# A search over the biaxial strain in the (100) plane for a wanted density of Cu4SiGeTe6 (Cm)

At which biaxial strain in the (100) plane does the density of Cu4SiGeTe6 (Cm) reach 6.03 g/cm³, within 0.01 g/cm³? This is answered by calculations with PBEsol in the unnamed code. We can perform runs at -2.4, -1.6, -0.8 and 0 %, but at no other settings.

At 0 %, the starting point, the calculation gives 6.01 g/cm³. So far the result is too low. It is known that stretching a crystal usually lowers its density. The search therefore continues with −1.6 %, and the calculation returns 6.14 g/cm³. The target is enclosed by the runs at −1.6 % and 0 %. A run at −0.8 %, inside that range, gives 6.07 g/cm³. The target of 6.03 g/cm³ is bracketed by the neighbouring settings −0.8 % and 0 %, but it is reached by neither of them within the tolerance. The smaller deviation belongs to 0 %, with 6.01 g/cm³. Drawing a straight line between the two results, the target would lie at about −0.27 %.